Among 13 crystals that contain selenium, the search looks for a maximum atomic spin moment of 4.2 μB, allowing 0.2 μB. Each candidate is calculated separately with PBE+U in VASP. From earlier calculations, the volume per atom is known for each candidate. The values are:

| candidate | structure | volume per atom (Å³) |
|---|---|---|
| Mn2Se3O9 | P6_3/m | 16.15 |
| RbGdCdSe3 | Cmcm | 31.91 |
| CrAgSe2 | R3m | 22.09 |
| Li2Ni2SeO6 | C2/m | 10.07 |
| Na2Co2SeO6 | C2/m | 11.74 |
| Mn3SnSeO8 | Fdd2 | 14.07 |
| EuZrSe3 | Pnma | 26.06 |
| Sr2CoSe3O9 | P-1 | 15.89 |
| EuAl2Se4 | Cccm | 27.34 |
| VSe2O6 | P2_1/c | 15.91 |
| Cr2Se3O9 | P6_3/m | 15.16 |
| CsGdZnSe3 | Cmcm | 31.95 |
| Mn2SeO4 | Fddd | 13.27 |

The search is guided by earlier results for crystals that contain selenium, in which a larger volume per atom mostly came with a larger maximum atomic spin moment.

The search starts with EuAl2Se4, which gives 6.7 μB. The value is too high. The candidate Mn2Se3O9 has a smaller volume per atom, 16.15 Å³, and its result is 4.2 μB. This matches 4.2 μB within the tolerance. The search ends here.